Finding a wanted longitudinal speed of sound among crystals of three elements

The aim is to find which of 9 crystals of three elements has a longitudinal speed of sound of 6.700 km/s, within 0.070 km/s. The longitudinal speed of sound is calculated with PET-OMat-S in UPET, one candidate at a time. For each candidate, the volume per atom has already been calculated. These values are given in the table that follows.

| candidate | structure | volume per atom (Å³) |
|---|---|---|
| Ti2AlCu | P4mm | 15.342 |
| Ni7RuSi4 | C2/m | 11.291 |
| YRh3B | Pm-3m | 14.789 |
| Ge4SnC | Cm | 21.557 |
| GaIr2Ge | P2_1/c | 15.511 |
| HfTiN2 | C2/m | 10.774 |
| HfTi5Ge4 | P4/m | 16.680 |
| Ge5Sn2C | R3m | 23.355 |
| Fe9Co5Ni2 | P4/mmm | 11.513 |

In earlier results for crystals of three elements, those with a larger volume per atom mostly had a lower longitudinal speed of sound. The search relies on this trend when choosing candidates. The first calculation is made for Ni7RuSi4 and yields 6.299 km/s. Since the result is below the target, a crystal with a smaller volume per atom is chosen next. This is HfTiN2, whose volume per atom is 10.774 Å³, and its result is 6.716 km/s. That result is within the tolerance, so this is the crystal that was sought.